**Screening chlorine-doped crystals for a given change in volume per atom**

Among 13 chlorine-doped crystals, one with a change in volume per atom of 3.5 % within 0.1 % is sought. Each candidate is calculated separately using r2SCAN in VASP.

Earlier calculations provide the distance to the site's neighbours for all candidates, as listed below.

```
candidate,crystal structure,defect,mean distance to neighbours (Å)
Zr2As3Se,P4mm,"Cl-doped, cell of 24 atoms",2.9016
In2CdSe4,P-42m,"Cl-doped, cell of 28 atoms",2.7194
ZnSe,wurtzite,"Cl-doped, cell of 36 atoms",2.5859
Zn2TeSe,P-4m2,"Cl-doped, cell of 32 atoms",2.6631
Mn2CrO4,C2/c,"Cl-doped, cell of 28 atoms",2.4449
Zr2NbCN2,Imm2,"Cl-doped, cell of 30 atoms",2.5504
TaNbCN,R3m,"Cl-doped, cell of 28 atoms",2.5801
GeO2,rutile,"Cl-doped, cell of 24 atoms",2.2752
Cd3Hg3Se4S2,P3m1,"Cl-doped, cell of 36 atoms",2.9311
Sn2TeS3,Ima2,"Cl-doped, cell of 24 atoms",2.8553
Ti4CN3,R-3m,"Cl-doped, cell of 32 atoms",2.3757
GaAgSe2,I-42d,"Cl-doped, cell of 32 atoms",2.7449
Ga4SnSb2Te,I-42m,"Cl-doped, cell of 32 atoms",2.8047
```

Among chlorine-doped crystals, a larger distance to the site's neighbours has mostly gone together with a smaller change in volume per atom in earlier results, and the choice was made accordingly. The search begins with Cl-doped GaAgSe2, which gives 1.5 %. Too low a value calls for a smaller distance to the site's neighbours. The next candidate, Cl-doped Zr2NbCN2 with 2.5504 Å, gives 3.5 %. With this result the search is complete: this crystal is the one required.